I wanted to know at which biaxial strain in the (0001) plane the density of Sb2TeSeS (R3m) would come to 6.01 g/cm³, within 0.01 g/cm³. This was worked out with PBE+D3(BJ) calculations in Quantum ESPRESSO 7.5. For this question, the available settings were -0.75, 0, +0.75 and +1.5 %, and each run used one of these values.

I started at 0 %, which gave 5.97 g/cm³. At this point the value was too low. From physics, stretching a crystal usually lowers its density. Following this, -0.75 % was run next and gave 6.01 g/cm³. Since this lay within the tolerance, no further runs were needed, and two runs had been made in total.